**Screening crystals that contain aluminium for a target minimum direct gap**

Which of 16 crystals that contain aluminium has a minimum direct gap of 5.82 eV, within 0.20 eV? The minimum direct gap is calculated with PBE0@PBE in GPAW 26.7.0, one candidate at a time. Structures had been relaxed with PBEsol before these calculations. Known mean atomic mass of the candidates:

| candidate | mean atomic mass (u) |
|---|---|
| AlInS3 (P6_3/mmc) | 48 |
| MgAl4CdO8 (F-43m) | 27 |
| Al3GaO6 (Pm) | 25 |
| AlIn2BN4 (Pm) | 40 |
| MgHfAl4N6 (Cm) | 33 |
| TaAlO4 (I4_1md) | 45 |
| AlIn3O6 (Cm) | 47 |
| GaAlP2 (Pmn2_1) | 40 |
| AlGa2As3 (Cm) | 65 |
| Al2Ga5InN8 (I-4m2) | 39 |
| Al3As2P (Imm2) | 44 |
| YAl2InN4 (P-42m) | 39 |
| TaNbAl2O8 (Cm) | 38 |
| Al2GaF9 (P4/mmm) | 25 |
| Li2AlInSe4 (I-4) | 59 |
| AlGa3In2P6 (Cm) | 54 |

Among crystals that contain aluminium, those with a higher mean atomic mass have mostly had a smaller minimum direct gap in earlier results, and the choice of candidates follows this.

For AlInS3, the first candidate, the minimum direct gap is 2.89 eV. The result is too low, so MgHfAl4N6 follows, with a lower mean atomic mass of 33 u. It yields 5.91 eV. This crystal meets the target 5.82 eV within the tolerance and ends the search after two runs.